The aim is to find the biaxial strain in the (0001) plane at which GaInSbP (P3m1) has a volume per atom of 27.9 Å³ within 0.1 Å³, using PBE calculations in CP2K. Runs are available only at -2.4, -1.2, 0 and +1.2 %.

We begin at 0 % and obtain 28.4 Å³.

Because stretching a crystal usually gives it more volume, a value that is too high calls for a move toward −1.2 %. That run gives 27.9 Å³.

The value falls inside the tolerance, and the search ends here.